### Finding the biaxial strain in its plane at which Pt3Te2SeS3 (single layer) reaches a target minimum direct gap

The minimum direct gap of Pt3Te2SeS3 (single layer) depends on the biaxial strain in its plane. Using PBE in CP2K, we search for the setting that brings it to 1.20 eV, within 0.01 eV. Only the settings -1, 0, +1 and +2 % can be used in the calculations.

A first calculation is made at +1 %. The result is 1.17 eV. The result falls short of the target. With only one run, the direction is not yet known, so -1 % is tried next, giving 1.07 eV. A linear estimate from the last two runs places the target near +1.6 %. We therefore run at +2 %, the closest setting available, and obtain 1.20 eV. This result lies within the tolerance of the target, and the search ends here.

The table below lists all runs described above, in the order in which they were carried out.

| strain (%) | minimum direct gap (eV) |
|---|---|
| 1 | 1.17 |
| -1 | 1.07 |
| 2 | 1.20 |